Here we have 12 crystals of space group Amm2, and we want the one whose shear modulus is 18.69 GPa, within 3.00 GPa. We'll compute shear modulus candidate by candidate with MACE-MPA-0 in MACE. Here is the volume per atom of each candidate, from earlier calculations:

```
candidate      volume per atom (Å³)
AlGa3SbAs3                   25.128
Al3NiCuRu3                   13.135
HfWSi4                       15.049
MgBe3O4                       8.590
Ni2PdPtRu2Si3                12.907
TaCrH                        10.584
Al4SiSnO10                   10.387
Ta3CoPd2Ge3                  15.305
SrLaSn8                      28.631
Ti5NiPb2B                    16.713
KScSn2O6                     13.852
ScVSi2Ge2                    15.661
```

Earlier results for crystals of space group Amm2 show that those with a larger volume per atom mostly have a lower shear modulus. We can use that to guide the choice.

Starting with Al3NiCuRu3, the result is 95.49 GPa.

The value being too high, the search turns to SrLaSn8, which has a larger volume per atom (28.631 Å³). Its calculated value is 17.86 GPa.

This crystal fits, and the search ends after two runs.